## Worked solution: matching the mean nearest-neighbour distance of Ba2SnPbO6 (P4/mmm) by choice of pressure

I want the pressure at which Ba2SnPbO6 (P4/mmm) has a mean nearest-neighbour distance of 2.2359 Å, to within 0.0030 Å. To find it, I run r2SCAN calculations in VASP. I can only carry out calculations at 0, 4, 8 and 12 GPa and at no other setting.

A first run at 0 GPa yields 2.2548 Å. With the value too high, I use the fact that pressure usually brings the atoms closer together and pick 8 GPa next. This gives 2.2193 Å.

From the last two points, a straight line gives roughly 4.3 GPa. The closest setting I can use is 4 GPa, and it gives 2.2359 Å. This is within the tolerance, so the search ends here after three runs.

The table below lists every run I made, in the order I made them.

| pressure (GPa) | mean nearest-neighbour distance (Å) |
|---|---|
| 0 | 2.2548 |
| 8 | 2.2193 |
| 4 | 2.2359 |